# Determination of the strain along [11-20] under uniaxial stress at which Zn2AsBr (R3m) attains a given volume per atom

The volume per atom of Zn2AsBr (R3m) is to be brought to 23.66 Å³, with a tolerance of 0.01 Å³, by varying the strain along [11-20] under uniaxial stress. All values are obtained from LDA calculations in the unnamed code. The settings at which a calculation may be performed are restricted to 0, +0.75, +1.5 and +2.25 %.

The search is begun at 0 %, where 23.50 Å³ is found. The next setting is fixed by the observation that stretching a crystal usually gives it more volume. As the present value is too low, the run is made at +0.75 %. It gives 23.56 Å³. Drawing a straight line through the two most recent results places the target at about +2.00 %. The calculation is carried out at +2.25 %, the setting closest to this, giving 23.66 Å³. This value is accepted, as it lies within the tolerance of the target.